The band gap of SiPbO3 (cubic perovskite) as a function of biaxial strain in the (001) plane: locating a target value

We look for the biaxial strain in the (001) plane that brings the band gap of SiPbO3 (cubic perovskite) to 1.46 eV, allowing a tolerance of 0.01 eV. The calculations use PBEsol in the unnamed code. Calculations are available only at -4.5, -3, -1.5 and 0 %, so the answer has to be one of these settings.

A first calculation at −1.5 % yields 1.55 eV.

The result lies above the target, and the direction is not yet known, so we add a run at −4.5 %. It gives 1.46 eV. That is close enough to 1.46 eV, and the search stops after two runs.